### Searching crystals that contain gallium for a wanted Young's modulus

To find which of 9 crystals that contain gallium has a Young's modulus of 153.5 GPa within 6.0 GPa, we run PET-MAD-S 1.6 calculations in UPET, one candidate at a time.

For reference, the following table lists the volume per atom of each candidate, taken from earlier calculations.

```
candidate	volume per atom (Å³)
AlGa2Sb3 (P3m1)	29.1
Al2Ga2B3As7 (I-4m2)	18.7
Ga2Ag9Sn (P-3m1)	17.7
ScGa5N6 (Cm)	11.9
Sc3Ga4InN8 (P1)	13.0
GaSi11 (Cm)	15.5
AlGaPN (Pm)	15.2
AlGa4In3As8 (P3m1)	24.9
AlGa4N5 (I-4)	11.2
```

For crystals that contain gallium, a larger volume per atom has mostly gone along with a lower Young's modulus in earlier results. That trend guides which candidate to try.

The first candidate is AlGa2Sb3, with a Young's modulus of 69.3 GPa. Too low, so a smaller volume per atom is called for. The next choice is AlGa4In3As8, at 24.9 Å³, and it yields 85.4 GPa. With the result below the target, we try Al2Ga2B3As7, whose volume per atom of 18.7 Å³ is smaller. Its result is 151.0 GPa. That meets the target: Al2Ga2B3As7 gives 151.0 GPa, after three runs in total.